Among 14 crystals that contain gallium, I searched for one with a band gap of 1.64 eV, to within 0.07 eV, calculating candidates one by one with PBEsol in VASP.

Below is the mean nearest-neighbour distance of each candidate, taken from earlier calculations.

| candidate | mean nearest-neighbour distance (Å) |
|---|---|
| Al2Ga3InP6 (P-4m2) | 2.379 |
| Ga2Ag2SeS3 (C2) | 2.356 |
| Ti2Ga3 (P4/m) | 2.626 |
| NaLi2Ga2 (I4/mmm) | 2.637 |
| AlGa7Sb4As4 (Pm) | 2.516 |
| Ga6Sb3AsP2 (Pm) | 2.463 |
| Y6AlGaC2 (R-3m) | 2.609 |
| GaInCd4Ag2Se8 (Amm2) | 2.553 |
| YGa3B3 (R3m) | 1.957 |
| Al2GaIn3N6 (P31m) | 1.960 |
| BaAlGaO3F2 (P-62c) | 1.941 |
| Al2Ga3Sb3P2 (Cm) | 2.455 |
| MgGa2Te2Se2 (C2) | 2.512 |
| ZnGa6SiN8 (P-42m) | 1.870 |

The choice is guided by earlier results for crystals that contain gallium, where a larger mean nearest-neighbour distance has mostly come with a smaller band gap.

The first candidate is GaInCd4Ag2Se8, and its band gap comes out as 0.19 eV.

Too low, so I move to a smaller mean nearest-neighbour distance and pick Ga2Ag2SeS3 (2.356 Å). The result is 0.77 eV.

To bring the value up I go to a smaller mean nearest-neighbour distance: Al2GaIn3N6 at 1.960 Å gives 0.76 eV.

Al2GaIn3N6 did not behave as the rule of thumb predicts and moved the value away from the target. I conclude that the mean nearest-neighbour distance is not everything and continue. To bring the value up I go to a smaller mean nearest-neighbour distance: ZnGa6SiN8 at 1.870 Å gives 1.69 eV.

That matches the target of 1.64 eV, so the search ends here after four runs.